# Worked exercise: finding the share of Sb replaced by Bi that gives LaSb (rock salt) a chosen volume per atom

The volume per atom of LaSb (rock salt) depends on the share of Sb replaced by Bi. We look for the share of Sb replaced by Bi at which it equals 34.743 Å³, within 0.080 Å³. All runs use PBEsol in Quantum ESPRESSO 7.5. Only the settings 0, 25, 50, 75 and 100 % are available for the calculations.

At 100 %, the calculation gives 35.140 Å³. The first setting lies at the end of the range. Its value is too high. So the search continues on the one side that is left, with 50 %. This gives 34.306 Å³. We draw a straight line through the last two results. It meets the target near 76 %. We run at 75 %, the closest setting, and get 34.720 Å³. The tolerance is met. The search took three runs.